Which thickness of a film with (100) faces gives YClO (P4/nmm) the wanted electron affinity

At which thickness of a film with (100) faces does the electron affinity of YClO (P4/nmm) reach 1.756 eV, within 0.030 eV? We answer this with HSE06@PBE calculations in GPAW. Structures used here come from earlier relaxations with r2SCAN. The available runs cover 3.9, 5.8, 7.7 and 9.7 Å and no other settings.

At 3.9 Å, the first result is 1.847 eV. Run one was made at the edge of the available settings. Its value was too high, which leaves settings on one side only. Setting 7.7 Å comes next and gives 1.671 eV. The target sits between the runs at 3.9 Å and 7.7 Å. At 5.8 Å, between them, the value is 1.764 eV. With this, the target is met and the search is complete.